Sought: the thickness of a film with (001) faces at which the minimum direct gap of KF (rock salt) reaches 7.776 eV, within 0.003 eV. This is answered by calculations with PBE0@PBE in GPAW 26.7.0. Prior to these calculations, all structures had been relaxed with PBE. No settings other than 5.4, 8.1, 10.8 and 13.5 Å are available for runs.

At 8.1 Å, the first result is 7.753 eV. This lies below the target. For a second point, the run at 13.5 Å gives 7.778 eV. This is close enough to the target. The search was completed in two runs.